The goal is a lattice parameter c of 9.06 Å for YSc6InN8 (C2/m), within 0.01 Å. We look for the pressure that gives it. The runs use PBE in Quantum ESPRESSO 7.5. The catch is that runs exist for 0, 3, 6, 9 and 12 GPa and for nothing in between.

We start at 0 GPa. The result is 9.15 Å. Right now we are too high. From physics, pressure usually shortens the lattice parameters. So the next run should use 3 GPa. That run gives 9.10 Å. A linear estimate from the last two points puts the target near 5.4 GPa. We run at 6 GPa, the closest available setting. That gives 9.06 Å. This meets the target 9.06 Å within the tolerance. No more runs are needed.

This table puts every run from the text in one place. It keeps the order in which they ran.

| pressure (GPa) | c (Å) |
|---|---|
| 0 | 9.15 |
| 3 | 9.10 |
| 6 | 9.06 |